For NaNbO3 (P4/mbm), a strain normal to the plane of −0.30 % is targeted, with a tolerance of 0.07 %. The biaxial strain in the (100) plane is varied, and each setting is calculated with PET-OMAD-S+D3(BJ) in UPET 0.3.1. Each calculation must use one of the settings -1, -0.5, +0.5 and +1 %. Settings outside this list are not available.

The search begins at −1 %, which gives 0.66 %. It is known that a crystal that is stretched in a plane usually gets thinner across it. With the current value too high, this fixes the side on which the next setting lies. The run at +0.5 % gave −0.32 %. The target was −0.30 %, and this result lies within the tolerance. The search therefore ends. An interpolation between the runs places the exact value of −0.30 % at about +0.469 %.